Finding the biaxial strain in the (001) plane that gives a target in-plane stress for Al5GaAs2P4 (Cm)

For Al5GaAs2P4 (Cm), I searched for the biaxial strain in the (001) plane that gives an in-plane stress of 3.11 GPa within 0.30 GPa, using r2SCAN in VASP. The setting can only take the values -2, -1, +1 and +2 %.

A first run at +1 % yields 1.55 GPa. Current result: too low. More stretching needs more tensile stress, so the correction points one way, and +2 % is the next run. It gives 3.01 GPa. This meets the target within the tolerance. Total: two runs.